**Finding the share of Ga replaced by Al at which ScGaO3 (R32) reaches the wanted density**

The question was what share of Ga replaced by Al brings the density of ScGaO3 (R32) to 4.56 g/cm³, give or take 0.05 g/cm³. I searched for the answer with PBEsol in VASP 6.6.1. Runs are possible only at 0, 25, 50, 75 and 100 %.

I began with 25 %, which gave 4.80 g/cm³. The value was above the target. Since a single run doesn't show the direction, I made a second one at 75 %, which gave 4.25 g/cm³. The last two runs, joined by a straight line, point to about 47 %. I went with 50 %, the closest I could do, which gave 4.53 g/cm³. That falls within the tolerance, so I did not need further runs. It took three runs in all.